# Search among crystals of space group Cm for a given effective hole mass

The task is to find which of 11 crystals of space group Cm has an effective hole mass of 2.971 mₑ, within 0.100 mₑ. The effective hole mass is calculated for one candidate at a time with rev-vdW-DF2 in VASP 6.6.1. From previous calculations, the following values of the band gap are known for the candidates.

```
candidate  band gap (eV)
W2Mo2Te7S          0.576
GaIn3Se3S          0.333
Be2Br3Cl           5.297
SrSn3O4            0.836
BiSbTe2S           0.530
CaSn3O4            1.056
W3Te5S             0.821
AlB4As2N3          0.508
MgSn3O4            1.259
CdSn3O4            0.860
Sb2Te2S            0.297
```

Previous results for crystals of space group Cm point to a common tendency, namely that a larger band gap mostly accompanies a larger effective hole mass. This informs the choice.

First, Sb2Te2S was calculated, giving 0.200 mₑ. As the value is too low, the search moved to a larger band gap, choosing Be2Br3Cl (5.297 eV). The calculation gave 2.962 mₑ. The result matches the target of 2.971 mₑ, so this is the crystal that was looked for. The search took two runs.